The target is an effective hole mass of 1.98 mₑ for H4C8N (P-1), within 0.04 mₑ. The setting to vary is the pressure. Each run uses LDA in VASP 6.6.1. Before these calculations, the structures were relaxed with HSE06+D3. Runs are possible only at 1, 2, 3 and 4 GPa.

The calculation at 1 GPa comes first. It gives 2.67 mₑ. Run one used an end setting and came out too high. That leaves settings on one side only. Next is 3 GPa, which gives 2.06 mₑ.

The last step went the right way, but not far enough. The next run is at 4 GPa, further on. It gives 1.88 mₑ. The results for 3 GPa and 4 GPa bracket 1.98 mₑ. Both miss the tolerance. We report 3 GPa as the closest, with 2.06 mₑ. A straight line through the two results gives about 3.4 GPa for the target.